A crystal with a target volume per atom among crystals that contain tantalum

Which of 11 crystals that contain tantalum has a volume per atom of 10.2 Å³, within 0.6 Å³? I worked through them one at a time with r2SCAN+D3(BJ) calculations in the unnamed plane-wave code.

Here are the candidates with their known mean atomic mass:

\begin{tabular}{lrr}
\hline
candidate & structure & mean atomic mass (u) \\
\hline
NaTaO3 & R-3 & 50.39 \\
ScTaBi2Cl2 & P2/m & 119.13 \\
Ta2Al5Ag & P4/mmm & 75.58 \\
TaNbC2 & R-3m & 74.47 \\
Ta3NbS8 & P-3m1 & 74.35 \\
Li4TaNb2BiO12 & R3 & 39.77 \\
TaPtTe4 & P2/m & 147.74 \\
TaMo3S8 & Imm2 & 60.44 \\
TaMo4Se10 & P1 & 90.30 \\
ScTaO4 & P-4m2 & 48.32 \\
TaWMoS6 & Cm & 72.57 \\
\hline
\end{tabular}

Among crystals that contain tantalum, a higher mean atomic mass has mostly gone with a larger volume per atom in earlier results. I relied on that when picking candidates. The first run, on ScTaBi2Cl2, gives 25.2 Å³. This is too high, so a crystal with a lower mean atomic mass is next: Li4TaNb2BiO12, with 39.77 u. It gives 10.6 Å³. This is the one, and the search ends here.